Calculations with revTPSS in VASP 6.6.1 are used to determine the biaxial strain in the (110) plane at which the band gap of SiGeSn2O8 (I-4) equals 1.657 eV, within 0.009 eV. The geometries used here had been relaxed with PBEsol. Calculations are available only at the following settings: -0.8, 0, +0.8 and +1.6 %.

The first run, at +0.8 %, gives 1.716 eV. The result exceeds the target. To establish the direction, a second run is made at -0.8 %. It gives 1.846 eV.

A linear estimate based on the last two runs points to about +1.53 %, and the nearest available setting, +1.6 %, yields 1.658 eV. This is within the tolerance, and the search was stopped after three runs.

The following table summarizes every run described in the text, in the sequence in which it was performed.

```
strain (%)  band gap (eV)
0.8                 1.716
-0.8                1.846
1.6                 1.658
```